## Searching crystals that contain silicon for a wanted density

Which of 15 crystals that contain silicon has a density of 3.0 g/cm³, within 0.2 g/cm³? We calculate the density with SevenNet-0+D3(BJ) in SevenNet, one candidate at a time. The following table gives the known mean atomic mass for every candidate.

| candidate | structure | mean atomic mass (u) |
|---|---|---|
| HfTi2SiO8 | Immm | 35.86 |
| Si3N4 | P6_3/m | 20.04 |
| SiO2 | P4_12_12 | 20.03 |
| Hf2TiSiO8 | Pm | 46.74 |
| Hf2SiSnO8 | Cmm2 | 52.65 |
| Zn4Si3GeN8 | P1 | 33.15 |
| HfSi2SnO8 | Imm2 | 40.11 |
| Ca6SiGeO2 | P4/mmm | 37.32 |
| HfSi2GeO8 | I-4m2 | 36.27 |
| SiGeO4 | Pmn2_1 | 27.45 |
| TiSi2O6 | C2 | 22.23 |
| TiSiO4 | F-43m | 23.32 |
| BaSr2MgSi2O8 | P-3m1 | 37.22 |
| Al4SiSnO10 | Amm2 | 25.92 |
| SiGeO4 | P-42_1m | 27.45 |

Earlier results show that, for crystals that contain silicon, the density is mostly higher where the mean atomic mass is higher. This is the rule we use to pick candidates.

Starting with HfTi2SiO8, we find a density of 5.8 g/cm³. The result is above the target. We therefore move to a lower mean atomic mass and try Si3N4 (20.04 u), which gives 3.2 g/cm³. With that, this crystal meets the target of 3.0 g/cm³, and no further candidates need checking.